We determine the share of S replaced by Se at which Mg3ZnS4 (Pm-3m) attains a lattice parameter a of 5.4038 Å to within 0.0100 Å, using PBEsol in VASP 6.6.1. Calculations are available only at 0, 25, 50, 75 and 100 %.

Starting from 25 %, the calculation gives 5.2121 Å. Too low, but a single point leaves the direction open, so a second run follows at 50 %. It yields 5.2790 Å. A linear estimate from the last two points places the target near 97 %. We run the closest setting, 100 %, and obtain 5.4071 Å. With 5.4071 Å at 100 %, the target is reached. In total, three runs were needed.